Runs with PBE+D3(BJ) in GPAW are used to locate the biaxial strain in the (0001) plane at which the minimum direct gap of MoTeSe (P-6m2) equals 0.788 eV, within 0.020 eV. Settings that can be run are limited to -1, 0, +1 and +2 %.

At 0 % the first run gives 0.689 eV.

Below target. To find the direction, a second run at −1 %: 0.800 eV.

The target was 0.788 eV, and this result is within tolerance. Done.

Exactly 0.788 eV would lie at about −0.89 %, interpolated from the runs.